To find a density of 4.6 g/cm³, within 0.2 g/cm³, among 11 crystals of two elements, we calculate the density of single candidates in turn, with LDA in VASP.

Each candidate's mean atomic mass is already available. The table below collects these values.

```
candidate    structure  mean atomic mass (u)
NbP          NiAs type                    62
Hf2Ag           I4/mmm                   155
CdS             P6_3mc                    72
Be3Cu             C2/m                    23
AlSb       zinc blende                    74
Mg3As2           Pn-3m                    45
ZrAg            P4/nmm                   100
HfSe2           P2_1/c                   112
SiSn              P2_1                    73
TiMo              Cmmm                    72
SnPb3             P3m1                   185
```

To choose the next candidate, we use a trend seen in earlier results for crystals of two elements: where the mean atomic mass is higher, the density is mostly higher as well.

The first candidate is TiMo, and its density comes out as 8.0 g/cm³. The value lies above the target. Moving to a lower mean atomic mass, we calculate Be3Cu, whose mean atomic mass is 23 u, and get 4.5 g/cm³. This crystal meets the requirement, which completes the search.